# Finding the biaxial strain in the (001) plane that gives Ga2SbAs (P-4m2) a target volume per atom

We search for the biaxial strain in the (001) plane that brings the volume per atom of Ga2SbAs (P-4m2) to 27.17 Å³ within 0.04 Å³, using PET-OMat-S in UPET. Runs are available at 0, +1, +2 and +3 % and at no other setting.

Our first run uses 0 % and returns 26.86 Å³. With the value too low, the study turns to the side that the physics favours, because stretching a crystal usually gives it more volume. It runs +2 % and obtains 27.45 Å³. The linear estimate from the last two runs points to about +1.1 %, so we run at +1 %, the closest available setting. It yields 27.16 Å³. The value is close enough to the target, so the search concludes after three runs.